## Searching crystals of 5 elements for a target effective hole mass

Which of 10 crystals of 5 elements has an effective hole mass of 0.262 mₑ, within 0.060 mₑ? To find out, I calculated the effective hole mass with PBEsol in CP2K for one candidate after another.

The table below lists the band gap of each candidate, taken from earlier calculations.

\begin{tabular}{lr}
\hline
candidate & band gap (eV) \\
\hline
BaSrZrTiO6 (Pmm2) & 2.29 \\
Ge3Sn2TeSe2S2 (Cm) & 0.37 \\
ZrSiGeSnO8 (Pm) & 1.44 \\
MgHfZnSnO6 (R3) & 2.79 \\
BaMgAg2P2O8 (P-3m1) & 1.83 \\
Al8In2SbAs4P5 (Cm) & 0.72 \\
MgZnCd2Se2S2 (Fmm2) & 1.10 \\
LaMnFeIr2As12 (P-1) & 0.33 \\
NaLaHfSnO6 (I-4) & 3.74 \\
Hf2PdPtSiGe (Pmm2) & 0.80 \\
\hline
\end{tabular}

For crystals of 5 elements, the earlier data suggest a pattern: the band gap and the effective hole mass mostly rise together. So when I needed a larger effective hole mass, I looked at candidates with a larger band gap.

The search began with NaLaHfSnO6, which gave an effective hole mass of 1.613 mₑ. Too high. I picked BaSrZrTiO6 next, with a smaller band gap of 2.29 eV, and obtained 1.302 mₑ. To bring the value down, I turned to a crystal with a smaller band gap. That was MgZnCd2Se2S2, at 1.10 eV, which gave 0.282 mₑ. Since this result is within the tolerance, I stopped here. This is the crystal the search was for.